Zn4Te3Se (P-43m): which share of Te replaced by S gives a lattice parameter a of 5.83 Å, to within 0.02 Å? Calculations with Stillinger-Weber in LAMMPS 22 Jul 2025 should answer this. Calculations are limited to the settings 0, 33.3, 66.7 and 100 %.

At 66.7 % the result is 5.67 Å. That is below the target. With only one point the direction is unclear, so a second run at 100 %, giving 5.50 Å. Drawing a straight line through the last two points puts the target near 35 %. The closest setting on offer is 33.3 %. Result: 5.84 Å. This is close enough to 5.83 Å, so the search ends here, after three runs.